## Tuning the volume per atom of Ga3AsN2 (P3m1) through the biaxial strain in the (0001) plane

This search looks for the biaxial strain in the (0001) plane that gives Ga3AsN2 (P3m1) a volume per atom of 14.763 Å³, within 0.020 Å³. Each run is a calculation with r2SCAN in VASP 6.6.1. The calculations could be run only at -1, -0.5, 0, +0.5 and +1 %.

The first run, at -0.5 %, gives 14.656 Å³. The value stands too low at this point. Because stretching a crystal usually gives it more volume, the right move is clear. The search goes to 0 %. There it finds 14.767 Å³. It lies within the tolerance of the target. No further run is needed.